Here the aim was a shear modulus of 105 GPa, within 4 GPa, among 11 crystals that contain zirconium. Each candidate was calculated in turn at the PET-OMat-S level in UPET 0.3.1. Below, the candidates are listed together with their formation energy, taken from earlier calculations.

| candidate | structure | formation energy (eV/atom) |
|---|---|---|
| ZrHf2V | Imm2 | 0.1414 |
| ZrHfZn6 | I4mm | -0.1843 |
| Zr2PN | R-3m | -1.4785 |
| LaZrGa2Pb2 | Amm2 | -0.3200 |
| ZrTiVSi3 | Amm2 | -0.5360 |
| ZrPtGe | half-Heusler | -1.0109 |
| Zr3CN | R3c | -1.0960 |
| ZrPt | CsCl type | -0.9353 |
| ZrN | rock salt | -1.8160 |
| Zr7HfC8 | C2/m | -0.9260 |
| ZrHfNbN3 | Imm2 | -1.5497 |

Guided by earlier results for crystals that contain zirconium, candidates were chosen on the basis that a higher formation energy mostly goes with a lower shear modulus among them.

Starting with ZrTiVSi3, we obtain a shear modulus of 66 GPa. Being too low, the value calls for a lower formation energy. For ZrPtGe, with -1.0109 eV/atom, the result is 57 GPa. For ZrPtGe, the value departs from the target despite the rule of thumb, showing that the formation energy is not all that matters. We proceeded with the search. Next, ZrHfNbN3 was chosen for its lower formation energy of -1.5497 eV/atom, since the previous value was too low. It yields 121 GPa. Assuming a linear relation between the last two points, the target corresponds to a formation energy of roughly -1.4150 eV/atom. Among the candidates left, Zr2PN is closest at -1.4785 eV/atom, and it yields 104 GPa. No other candidates were needed, because this crystal meets the target of 105 GPa within the tolerance.